I looked for the biaxial strain in the (100) plane that brings the minimum direct gap of AlGaO3 (Cm) to 5.67 eV, within 0.01 eV, using PBE0@PBE in GPAW and trying one setting after another. I should add that the structures used here had already been relaxed with PBEsol. The settings open to us are 0, +1, +2 and +3 %, and no other values can be run.

To begin with I tried 0 %, which gave 5.86 eV. With the first run at the very end of the range and its value too high, there was just one direction left to go. +2 % came next and gave 5.74 eV.

On a straight line through the previous two points the target falls at about +3.2 %. Taking the nearest setting, +3 %, gave 5.67 eV. Since this lies within the tolerance, the search was complete after three runs.